Using Quantum ESPRESSO 7.5 with PBE, we determined which biaxial strain in the (0001) plane brings the strain normal to the plane of LiNbO3 (R3c) to -0.389 %, allowing a deviation of 0.080 %. Runs are available at -1.5, -0.75, +0.75 and +1.5 % and at no other settings.

Starting at -0.75 %, we obtain 0.427 %. Given that a crystal that is stretched in a plane usually gets thinner across it, and that the value found so far is too high, the search continues at +1.5 %. The result there is -0.784 %. The last two values, joined by a straight line, point to about +0.77 %. Since +0.75 % is the closest available setting, it was used next and gives -0.406 %. With the target of -0.389 % now matched within the tolerance, the search ends after three runs.